Which isotropic strain gives the wanted width of the top valence band for PbTe (rock salt)

The width of the top valence band of PbTe (rock salt) should come to 3.38 eV, within 0.03 eV. The question is which isotropic strain achieves this. Runs with r2SCAN in the unnamed code are used to find out. The search is limited to -3, -2.5, -2, -1.5, -1, -0.5 and 0 %. Runs cannot be made at any other setting.

The search starts at 0 %. The result is 2.77 eV.

No setting lies past the one used first. That first value was too low. The search can therefore move in one direction only. It moves to -1.5 %, which gives 3.06 eV.

A straight line through the last two runs reaches the target at about -3.16 %. The nearest available setting is -3 %. It gives 3.38 eV.

That is close enough to 3.38 eV. No further runs are needed.